For Mg2FeH6 (Fm-3m), the pressure was sought at which the transverse speed of sound equals 5.236 km/s, within 0.020 km/s. The answer was obtained from PBEsol calculations in VASP. The settings at which runs are possible are limited to 0, 5, 10 and 20 GPa.

At 0 GPa, the first run gave 4.753 km/s. Since the first run already used an extreme setting and its value came out too low, the search could only continue in one direction. The next run was made at 10 GPa, which gave 5.037 km/s. A straight line through the last two results gives about 17.0 GPa for the target. The nearest available setting is 20 GPa, which gave 5.238 km/s. With this result the target of 5.236 km/s is reached within the tolerance, and the search was ended after three runs.